Matching a target surface energy within films that contain magnesium

Question: which of 11 films that contain magnesium reaches a surface energy of 1.137 J/m², within 0.040 J/m²? I compute candidates one by one using SevenNet-0 in SevenNet.

For each candidate, the mean nearest-neighbour distance is already known from earlier calculations:

```
candidate,crystal structure,film,mean nearest-neighbour distance (Å)
Mg2SeS(010),Pmmn,21.3 Å,2.626
Mg2MnB6(001),C2/m,12.3 Å,1.890
Mg2CuAgAs2(001),P-4m2,6.6 Å,2.818
MgZn2(10-10),P6_3/mmc,8.9 Å,2.711
MgZnCd3Te5(11-20),R3m,9.0 Å,2.748
MgZnCdO3(11-20),P3m1,4.7 Å,1.949
Mg2Cd(001),Cmcm,5.0 Å,3.048
MgZnF4(100),P-42_1m,9.5 Å,1.989
MgTe(10-10),wurtzite,7.9 Å,2.734
MgZn3O4(010),Cm,8.1 Å,1.944
MgZnO2(11-20),R3m,4.9 Å,1.909
```

I rely on a trend from earlier results for films that contain magnesium: those whose mean nearest-neighbour distance is larger mostly have a surface energy that is lower. First, MgZnCd3Te5(11-20): 0.184 J/m². That is too low, so I turn to a crystal with a smaller mean nearest-neighbour distance: Mg2MnB6(001), at 1.890 Å. It gives 1.618 J/m². Too high. I pick Mg2SeS(010), with a larger mean nearest-neighbour distance of 2.626 Å, and get 0.268 J/m². Too low. I pick MgZn3O4(010), with a smaller mean nearest-neighbour distance of 1.944 Å, and get 1.009 J/m². Below the target, so the next candidate should have a smaller mean nearest-neighbour distance. MgZnO2(11-20), at 1.909 Å, gives 1.149 J/m². This crystal fits the requirement. Search complete.